Runs with PBE+D3(BJ) in the unnamed code search for the pressure that brings the density of Ti2CS2 (I4/mmm) to 3.828 g/cm³, within 0.020 g/cm³. Runs are possible only at 0, 2, 4, 6 and 8 GPa.

At 0 GPa, the first result is 3.440 g/cm³. So far the result is too low, and pressure raises the density. That points to 2 GPa, which gives 3.600 g/cm³. Drawing a straight line through the last two results puts the target at about 4.8 GPa. The run at 4 GPa, the nearest setting, gives 3.725 g/cm³. The last two results, joined by a straight line, point to about 5.6 GPa. At 6 GPa, the closest setting, the value is 3.828 g/cm³. Close enough to 3.828 g/cm³. The search stops after four runs.